One of 13 crystals that contain tantalum is to be found whose mean nearest-neighbour distance is 2.713 Å, to within 0.020 Å. r2SCAN calculations in GPAW 26.7.0 treat one candidate at a time. Already known for every candidate is its mean atomic mass:

| candidate | structure | mean atomic mass (u) |
|---|---|---|
| TiTaMo4 | P2/m | 102 |
| TaMo2Si5Ge | Cm | 65 |
| Ta2MoC3 | C2/m | 82 |
| Hf2TaVSi4 | Pmmm | 88 |
| Ta3WC4 | Pmmm | 97 |
| TaNbMo2As8 | P1 | 89 |
| TiTa2NbO8 | Immm | 53 |
| TaCo6Ge6 | P6/mmm | 75 |
| Ta3NbW4 | Pmmm | 171 |
| HfTa2NbC4 | Pmm2 | 85 |
| TiTaC2 | P2/m | 63 |
| Ta2Nb4C3 | P-3m1 | 86 |
| TaAl2 | Cmmm | 78 |

The choice uses a trend from earlier results for crystals that contain tantalum: where the mean atomic mass is higher, the mean nearest-neighbour distance is mostly larger. HfTa2NbC4 is calculated first and gives 2.235 Å. Too low, so next a crystal with a higher mean atomic mass: Ta3NbW4, at 171 u. It gives 2.778 Å. Too high, so next a crystal with a lower mean atomic mass: TiTaMo4, at 102 u. It gives 2.707 Å. This matches the target of 2.713 Å, so this crystal is the one sought. The search ends after three runs.